Setting the volume per atom of Si2Sn (Cm) by variation of share of Si replaced by Ge

The aim was to find the share of Si replaced by Ge at which the volume per atom of Si2Sn (Cm) reached 27.3 Å³, within 0.1 Å³. This was determined by calculations with PBE+D3(BJ) in CP2K. No settings other than 0, 12.5, 62.5, 75 and 100 % could be used for the runs.

The initial setting was 62.5 %, for which 26.1 Å³ was obtained. The result fell short of the target. With only one run, the direction of change was not yet known, so a further run was made at 0 %, which gave 24.6 Å³.

Reversing the direction, the next run was made at 75 %, where the value was 26.4 Å³. The change was in the right direction but insufficient, so the setting was moved on to 100 %, which gave 27.2 Å³. The value was within the tolerance, so the search concluded after four runs.